# Target effective electron mass: a search among sheets that contain tungsten

Search over 11 sheets that contain tungsten. Target effective electron mass: 0.49 mₑ within 0.01 mₑ. Each candidate is a separate rev-vdW-DF2 calculation in VASP 6.6.1.

For each candidate, the band gap is already known from earlier calculations. The values are:

| candidate | form | band gap (eV) |
|---|---|---|
| W2Te3Se | single layer | 1.20 |
| W2Se3S | single layer | 1.63 |
| WTe2 | 3 layers | 0.93 |
| WMoO6 | single layer | 1.16 |
| WS2 | single layer | 1.89 |
| W2TeSe2S | single layer | 1.45 |
| WMoTe2S2 | 3 layers | 1.05 |
| W4Se7S | single layer | 1.60 |
| WMoS4 | single layer | 1.77 |
| WMo3O12 | 2 layers | 1.16 |
| WMoTeSe3 | single layer | 1.31 |

Among sheets that contain tungsten, a larger band gap mostly goes with a smaller effective electron mass. This is known from earlier results. The search uses it to pick candidates.

First: WMo3O12. Result: 0.56 mₑ. Too high. So the next pick has a larger band gap. W2TeSe2S, with 1.45 eV, gives 0.49 mₑ. This crystal fits. The search is complete after two runs.